The search covers 11 crystals that contain niobium and stops at one whose density is 13.88 g/cm³, within 0.20 g/cm³. Calculations use r2SCAN in VASP, one candidate per run.

Already known for every candidate is the mean atomic mass, listed here:

```
candidate   structure  mean atomic mass (u)
NbV3SiC3         Immm                  38.7
Hf2NbPb3O9     P4/mmm                  81.0
ZrNbRe2          C2/m                 139.1
NbVPC             R3m                  46.7
CaNb2O6          C2/m                  35.8
LiNbSe3          C2/m                  67.4
NbWO4         P-42_1m                  56.8
TiNb3C2N2        P3m1                  47.3
Nb2Cd3Sb4       P-43m                 112.2
NbAlCo2       Heusler                  59.4
Nb3MoO6            R3                  47.1
```

The choice of candidate follows a trend from earlier results for crystals that contain niobium: where the mean atomic mass is higher, the density is mostly higher as well.

First calculated is TiNb3C2N2. Its density comes out as 7.15 g/cm³. To raise the result, the search moves to a higher mean atomic mass, choosing Nb2Cd3Sb4 (112.2 u). Its result is 6.38 g/cm³. Contrary to the rule of thumb, Nb2Cd3Sb4 lies further from the target, which shows that mean atomic mass alone does not decide. The search goes on. To raise the result, the search moves to a higher mean atomic mass, choosing ZrNbRe2 (139.1 u). Its result is 13.77 g/cm³. That is within the tolerance, which ends the search with this crystal.